**Setting the effective electron mass of CdH2O2 (P-3m1) by number of layers**

For CdH2O2 (P-3m1), we look for the number of layers that brings the effective electron mass to 0.356 mₑ, to within 0.007 mₑ, using r2SCAN+D3(BJ) calculations in VASP. For this, the options are 1, 2, 3 and 4 layers, with nothing outside that list.

At 3 layers, the first result is 0.328 mₑ. That is below the target, and a single run does not show which way to move, so a second run is made at 4 layers. It gives 0.315 mₑ.

Wrong direction. The next run goes to the other side, to 2 layers, and gives 0.358 mₑ. Close enough to 0.356 mₑ, so no further runs are needed.